Identifying a crystal with a given lattice parameter a among crystals with the zinc-blende structure

To determine which of 12 crystals with the zinc-blende structure has a lattice parameter a of 6.0657 Å (tolerance 0.0600 Å), successive PBEsol+D4 calculations were performed in the unnamed plane-wave code, one candidate at a time. The following table gives the known mean atomic mass of each candidate.

```
candidate  mean atomic mass (u)
CuI                        95.2
GaP                        50.3
AgI                       117.4
ZnSe                       72.2
CdSe                       95.7
BAs                        42.9
GaSb                       95.7
BN                         12.4
BP                         20.9
MnS                        43.5
CdS                        72.2
GaN                        41.9
```

The selection relied on a trend seen in earlier results for crystals with the zinc-blende structure, in which a higher mean atomic mass usually accompanies a larger lattice parameter a.

We began with MnS, for which the lattice parameter a was calculated to be 4.8827 Å. With the result below the target, the search moved to CuI, whose mean atomic mass is higher at 95.2 u, and obtained 5.8914 Å. To raise the value, a candidate with a higher mean atomic mass was selected. CdSe, with 95.7 u, gave 6.0427 Å. This crystal thus satisfies the target of 6.0657 Å and concludes the search.